# Determination of the share of P replaced by As yielding a specified band gap for MgP4 (P2_1/c)

The question is at which share of P replaced by As the band gap of MgP4 (P2_1/c) comes to 0.73 eV, within 0.01 eV. It was answered by calculations with HSE06 using VASP. Calculations can be performed only at the following settings: 0, 12.5, 50, 75 and 100 %.

The search was begun at 12.5 %, where 1.09 eV was obtained. The result exceeds the target. Since one run cannot indicate the direction, a further run was made at 75 %, which yielded 0.73 eV. With this, the target was reached to within the tolerance after two runs in total.